This search looks for the pressure that brings the density of CdSe (zinc blende) to 5.71 g/cm³, within 0.03 g/cm³, using PET-OMat-S in UPET. The settings open to us are limited to 0, 1.5, 3 and 4.5 GPa.

First run at 1.5 GPa gives 5.48 g/cm³. Current result too low, and pressure raises the density, so the search moves to 4.5 GPa. Result: 5.77 g/cm³. With the target between the values at 1.5 GPa and 4.5 GPa, the run at 3 GPa gives 5.64 g/cm³. The target of 5.71 g/cm³ is bracketed by 3 GPa and 4.5 GPa, adjacent settings whose results both fall outside the tolerance. The nearer one is 4.5 GPa (5.77 g/cm³). By straight-line interpolation the target would be reached at about 3.8 GPa.